Which pressure gives IrSn2 (fluorite) a Fermi velocity of 7.69 ×10⁵ m/s within 0.02 ×10⁵ m/s? Runs with PBEsol in VASP answer this. Only the settings 0, 1, 2 and 4 GPa are available for runs.

Run 1 at 0 GPa: 7.58 ×10⁵ m/s. Since the first run, at an extreme setting, fell short, the remaining candidates all lie on one side. 2 GPa gives 7.74 ×10⁵ m/s. A straight line through the last two runs reaches the target at about 1.4 GPa. The nearest available setting, 1 GPa, gives 7.66 ×10⁵ m/s. No setting meets the target of 7.69 ×10⁵ m/s. The neighbouring settings 1 GPa and 2 GPa bracket it, but neither is within tolerance. Closest is 1 GPa with 7.66 ×10⁵ m/s. A linear interpolation reaches the target at about 1.4 GPa.